# Selection among crystals that contain aluminium by minimum direct gap

Which of 11 crystals that contain aluminium has a minimum direct gap of 0.454 eV, within 0.100 eV? The minimum direct gap is calculated with PBE in Quantum ESPRESSO, one candidate at a time. Earlier calculations have already determined the formation energy of each candidate. These values are listed here.

\begin{tabular}{lrr}
\hline
candidate & structure & formation energy (eV/atom) \\
\hline
Al2GaIn2N5 & Cm & -0.5618 \\
AlPO4 & P6\_3mc & -2.6165 \\
LaAl2BiO6 & Imm2 & -2.6515 \\
YAlN2 & C2/m & -1.3139 \\
Al2CS & P3m1 & -0.4743 \\
AlAgS2 & I-42d & -0.7683 \\
Al3SbAs2 & I-4m2 & -0.3562 \\
NbAl3O7 & Cmmm & -2.2940 \\
AlGaSbAs & P3m1 & -0.2556 \\
Al2InP3 & Imm2 & -0.4986 \\
Al4GaIn2P7 & Imm2 & -0.4785 \\
\hline
\end{tabular}

For crystals that contain aluminium, earlier results suggest that a higher formation energy usually comes with a smaller minimum direct gap, so the choice follows that trend.

The search begins with Al2InP3, and the result is 1.689 eV.

The result is above the target. The next candidate should have a higher formation energy, and AlGaSbAs (formation energy -0.2556 eV/atom) gives 0.157 eV.

Joining the last two results by a straight line gives a formation energy of about -0.3027 eV/atom for the target. Among those left, Al3SbAs2 is closest, at -0.3562 eV/atom, and it gives 1.087 eV.

The search ends here without a result. According to the results so far and the rule that guided the search, the formation energy of the wanted crystal should lie in the interval from -0.3562 eV/atom to -0.2556 eV/atom. No untried candidate has a formation energy in that interval. The closest value, 0.157 eV, belongs to AlGaSbAs.